Progress report: searching crystals of four elements for a chosen band gap

Among 16 crystals of four elements, we want one with a band gap of 0.86 eV, accepting a deviation of up to 0.20 eV. The candidates are run one by one with GLLB-SC in GPAW. Before these calculations, the structures had already been relaxed with PBEsol.

The candidates and their known mean atomic mass are listed in the table.

```
candidate    structure  mean atomic mass (u)
ZrHfTi2S8           Pm                  51.8
Ba2ZrHfO6       P4/mmm                  64.0
Na2HfMoO6           R3                  41.6
Zr2SiGeO8        P-4m2                  34.3
TaGaPb2N4         P4mm                  90.1
Pb3TeSeS          I4mm                 143.4
CdPb4SeS4           Cm                 114.8
LiNb2AgO6          R32                  39.7
Hg2Pb2SeS3        P3m1                 123.8
ScPb2SbO6        Fm-3m                  67.7
MgZnCd2S4          I-4                  55.3
Ba2ZrTiO6         Pmm2                  51.0
SnPb3Te2Se2       C2/m                 144.2
Tl3AsSe2S           Cm                 125.4
Zn2BeHgTe4       P-4m2                 106.3
Al2Ga2SbAs3       Fmm2                  67.5
```

We let earlier results guide the search. For crystals of four elements, those with a higher mean atomic mass have mostly shown a smaller band gap.

The search begins with Ba2ZrHfO6, with a band gap of 6.33 eV.

The result is above the target, which points to a crystal with a higher mean atomic mass. Next is SnPb3Te2Se2 (144.2 u), giving 0.62 eV.

A linear estimate from the two most recent results gives a mean atomic mass of about 140.8 u. The nearest remaining crystal is Pb3TeSeS, with 143.4 u, and it gives 0.78 eV.

With this value inside the tolerance, the search is complete and this crystal is the answer.